Using VASP 6.6.1 with PBE, we calculate the volume per atom of 17 crystals that contain oxygen one at a time, until one reaches 13.9 Å³ within 0.2 Å³. For guidance, the known mean atomic mass of every candidate is listed here.

```
candidate	structure	mean atomic mass (u)
Zr4Mo2NO	P-3m1	73.4
Mn2BiSbO6	Cm	53.7
HfSiO4	P2_1/c	45.1
InAgO2	Pmma	63.7
HfRuPb2O6	P4/mmm	79.0
SiCO4	F222	17.3
TaV3O8	Pmmm	38.5
Ba2SrTi3O9	Pm	43.3
Sr2TiPbO6	Fm-3m	52.6
BaZrNbPbO6	P4mm	62.5
NaMnFeO4	Imma	28.3
Li2PdP2O7	Imma	24.5
LaCoSO2	Pmm2	52.4
Ba2TaMnO6	P4/mmm	60.7
NaHf2BiO6	P4mm	68.5
Zr2NbO6	Immm	41.3
AgSbO2	Pmc2_1	65.4
```

For crystals that contain oxygen, earlier results mostly pair a higher mean atomic mass with a larger volume per atom. Candidates are picked with this in mind.

Starting from HfSiO4, the calculated volume per atom is 10.2 Å³.

Below target, so we choose a higher mean atomic mass. Zr4Mo2NO (73.4 u) gives 16.1 Å³.

The linear estimate from the last two results is a mean atomic mass of about 62.8 u. BaZrNbPbO6, with 62.5 u, is nearest among those left and gives 14.4 Å³.

A linear estimate based on the last two results gives a mean atomic mass of about 59.3 u. Of the remaining crystals, Ba2TaMnO6 is closest at 60.7 u, and its result is 13.7 Å³.

This crystal is the one sought, so the search ends after four runs.